Goal: find the pressure that gives InAlN2 (P3m1) a band gap of 1.88 eV, to within 0.01 eV. Each run is a G0W0@PBE calculation in VASP 6.6.1. The structures were relaxed beforehand with PBE. Calculations exist for 0, 1.5, 3, 4.5 and 6 GPa and for no other settings.

We start at 3 GPa. The result is 1.80 eV. Below target. With only one run the direction is unclear, so we test 6 GPa, which gives 1.88 eV. That matches 1.88 eV within the tolerance, and the search is done.